TiO2 (P6_3/mmc): finding the share of Ti replaced by Sn that gives a chosen density

Which share of Ti replaced by Sn brings the density of TiO2 (P6_3/mmc) to 2.19 g/cm³, within 0.05 g/cm³? Calculations with rigid-ion Morse, carried out in LAMMPS 22 Jul 2025, settle this. Calculations can be run only at the settings 0, 25, 50, 75 and 100 %.

Starting at 50 %, we obtain 2.45 g/cm³. This is too high. One run does not show which way to go, so a second run follows at 75 %. It gives 2.68 g/cm³.

The last two runs define a straight line. It meets the target at roughly 22 %, so the next run is at 25 %. The value is 2.19 g/cm³. The target is reached at 25 %, where the value is 2.19 g/cm³. This took three runs.